Using AM05 in VASP 6.6.1, I searched 14 crystals that contain indium for a band gap of 3.275 eV, within 0.100 eV, one calculation at a time. I used crystal structures that had already been relaxed with r2SCAN.

I started from the known mean atomic mass of each candidate:

```
candidate            mean atomic mass (u)
GaInN2 (R3m)                         53.1
YSc3In2N6 (Amm2)                     44.8
GaInAsN (Pmc2_1)                     68.4
Zr10AlIn6Sn (P-31m)                  97.0
AlInO3 (R-3c)                        38.0
Sc2GaInO6 (R3)                       37.0
Al3Ga3In2As8 (C2)                    69.9
Rb2KInF6 (Fm-3m)                     43.9
AlGaIn2AsP3 (Cm)                     61.8
CuInS2 (R3m)                         60.6
InGaZnO4 (R3m)                       44.8
Al3InAs4 (Amm2)                      61.9
Al2InB3Sb6 (Cm)                      77.6
ScInO3 (R3c)                         41.6
```

Earlier results offer a useful hint for crystals that contain indium. Those with a higher mean atomic mass mostly have a smaller band gap, so I chose with that in mind.

First up is GaInAsN, with a band gap of 0.000 eV.

Since the value is too low, I chose Sc2GaInO6, with a mean atomic mass of 37.0 u, which is lower. The result is 3.338 eV.

That value is what I was looking for, so the search ends with this crystal.